Which of 12 crystals of space group C2 has a maximum zone-centre phonon frequency without LO shift of 429.4 cm⁻¹, within 10.0 cm⁻¹? I calculate the maximum zone-centre phonon frequency without LO shift with PET-OMAD-S in UPET, one candidate at a time. The table gives the known mean atomic mass of each candidate.

| candidate | mean atomic mass (u) |
|---|---|
| TiVSi3Ge | 42.62 |
| TiTaSi3Ge | 64.28 |
| In2Au2Te3S | 129.81 |
| Ga3In5Te8 | 112.75 |
| Si5Ge6Sn | 57.91 |
| ScTaGa2Si2 | 70.25 |
| W3Mo5 | 128.91 |
| Si5Ge6Pb | 65.28 |
| In2Ag2Te3S | 107.53 |
| YSc4AlN6 | 31.65 |
| Ta2Nb2AsN3 | 83.08 |
| Zn4SiPb3As8 | 94.41 |

Earlier results for crystals of space group C2 show that those with a higher mean atomic mass mostly have a lower maximum zone-centre phonon frequency without LO shift. I used this to choose among the candidates.

TiTaSi3Ge comes first, and its maximum zone-centre phonon frequency without LO shift is 394.9 cm⁻¹. To bring the value up, I pick TiVSi3Ge, with a lower mean atomic mass (42.62 u), and get 426.1 cm⁻¹. With this result, the search is complete. This is the crystal I was after.